This search determines the biaxial strain in the (001) plane that brings the mean nearest-neighbour distance of Ag2Mo5 (Fmmm) to 2.63 Å (tolerance 0.01 Å). Each run is a PBEsol calculation in VASP 6.6.1. Runs are available only at -2.25, -1.5, -0.75 and 0 %.

At 0 %, the starting point, the result is 2.67 Å. The current value is too high, and stretching a crystal usually moves its atoms apart. This points to -1.5 % as the next setting. It gives 2.63 Å. The result matches the target of 2.63 Å within the tolerance, so the search stops after two runs.